Among 12 crystals that contain calcium we look for a crystal whose minimum direct gap is 2.21 eV to within 0.09 eV. Each candidate is calculated separately with LDA, using GPAW. The crystal structures were relaxed beforehand with PBE.

The mean atomic mass of each candidate is already known and listed below.

| candidate | mean atomic mass (u) |
|---|---|
| BaCaTi2O6 (P4mm) | 36.9 |
| Ca2ZrTiO6 (I4/m) | 31.5 |
| BaCaHf2O6 (P4/mmm) | 63.0 |
| Ca2SiCO6 (R32) | 21.6 |
| CaF2 (Pnma) | 26.0 |
| SrCaZr2O6 (P4/mmm) | 40.6 |
| SrCaTi2O6 (I4mm) | 31.9 |
| CaPb2Cl6 (I4/mmm) | 74.1 |
| SrCaHf2O6 (P4/mmm) | 58.1 |
| Ca2TiSiO6 (Fm-3m) | 25.2 |
| CaMnSe2 (I4_1/amd) | 63.2 |
| CaCN2 (R-3m) | 20.0 |

For crystals that contain calcium, earlier results suggest that a higher mean atomic mass usually comes with a smaller minimum direct gap, so the choice follows that trend.

For CaF2, chosen first, the result is 7.10 eV.

This is too high, so a crystal with a higher mean atomic mass is taken next: CaPb2Cl6, with 74.1 u. It gives 2.25 eV.

The search ends here after two runs: this crystal meets the target.